Goal: a maximum zone-centre phonon frequency without LO shift of 421 cm⁻¹, within 10 cm⁻¹, among 11 crystals of space group P3m1 that contain phosphorus. Candidates are calculated singly with GFN1-xTB in tblite.

Previous calculations supply the mean nearest-neighbour distance for all candidates. They are collected in the following table.

```
candidate   mean nearest-neighbour distance (Å)
Ga3AsP2                                   2.448
Al2InAsP4                                 2.416
Al2InBP4                                  2.282
Al2GaIn3P6                                2.471
AlGaIn4P6                                 2.492
GaIn5P6                                   2.541
AlB3AsP3                                  2.059
Al2GaInP4                                 2.431
AlGa2P3                                   2.420
In3As2P                                   2.602
Al4SbAs2P                                 2.408
```

Earlier results for crystals of space group P3m1 that contain phosphorus show that those with a larger mean nearest-neighbour distance mostly have a lower maximum zone-centre phonon frequency without LO shift. This guides the choice of the next candidate.

We start with Al4SbAs2P and obtain 454 cm⁻¹.

This is too high, so the next candidate has a larger mean nearest-neighbour distance: Ga3AsP2, at 2.448 Å. It gives 328 cm⁻¹.

A straight line through the last two results puts the target at a mean nearest-neighbour distance of about 2.418 Å. Of the remaining candidates, AlGa2P3 comes nearest, at 2.420 Å, and gives 379 cm⁻¹.

The value falls short of the target. A crystal with a smaller mean nearest-neighbour distance is next, Al2InAsP4 with 2.416 Å, and it gives 380 cm⁻¹.

The search ends without a match. From the results so far and the rule that guided the search, the wanted crystal should have a mean nearest-neighbour distance between 2.408 Å and 2.416 Å. None of the untried candidates falls in that range. The closest result is that of Al4SbAs2P, with 454 cm⁻¹.